Aim: among 12 crystals of four elements, find one with a volume per atom of 28.24 Å³, within 0.40 Å³. Candidates are calculated one by one with PBE in VASP 6.6.1. Listed below, the mean atomic mass of every candidate, known beforehand.

| candidate | structure | mean atomic mass (u) |
|---|---|---|
| Be3Cd2TeS4 | R3m | 50.8 |
| Er2Fe8Co13B6 | Fm-3m | 55.6 |
| MgPb4Se4S | I4mm | 120.1 |
| CaNiSi2O6 | C2/c | 25.1 |
| AlGaInN3 | I4mm | 42.3 |
| TiPbSO2 | P4mm | 63.8 |
| HfNb2SiC2 | P3m1 | 69.4 |
| Sr3CdFe2O6 | C2/m | 48.6 |
| TiCoPt2Si4 | Pm | 76.2 |
| DyMn4Cu5Pb2 | P4/mbm | 92.9 |
| Na3Ta2NbO9 | P-3m1 | 44.5 |
| Sc2HfCoB4 | C2/m | 46.3 |

The choice of candidate relies on earlier results for crystals of four elements, in which a higher mean atomic mass mostly came with a larger volume per atom.

The first candidate, Er2Fe8Co13B6, gives 10.61 Å³.

A higher mean atomic mass should raise the result. Candidate MgPb4Se4S (120.1 u) gives 28.06 Å³.

That matches the target within tolerance. The search ends with this crystal.